Which of 13 crystals that contain hafnium has a band gap of 3.877 eV, within 0.100 eV? The search answers this by calculating one candidate at a time with r2SCANh in VASP 6.6.1. Atomic positions and cells were relaxed beforehand with PBEsol. The mean atomic mass is known for all candidates. The table lists it.

```
candidate,structure,mean atomic mass (u)
HfTiO4,P2/c,48.39
Ba2HfTiO6,Fm-3m,59.70
ZrHfPb2Se6,Cm,115.79
Sr2HfTiO6,I4/m,49.76
ZrHfO4,Pc,55.62
ZrHfTi2O8,Imm2,41.12
HfTiPb2O6,R3m,73.68
Sr2HfPbO6,P4/m,65.69
SrMgHfTiO6,Pmm2,43.43
HfPbO3,cubic perovskite,86.74
HfPtSi,Pnma,133.89
HfO2,P4_2/nmc,70.16
HfCd2SnO6,P4/m,61.80
```

Within crystals that contain hafnium, the band gap is mostly smaller where the mean atomic mass is higher. This rule from earlier results directs the search.

1. The search starts with Sr2HfTiO6. The result is 4.039 eV.
2. The value is above the target. The next candidate should have a higher mean atomic mass. ZrHfO4 has 55.62 u, and it gives 5.194 eV.
3. For ZrHfO4, the value went the wrong way. The mean atomic mass alone does not decide the outcome. The search continues. As the value is above the target, HfTiPb2O6 is chosen next for its higher mean atomic mass of 73.68 u. It yields 3.852 eV.

This is within the tolerance. This crystal is the one sought.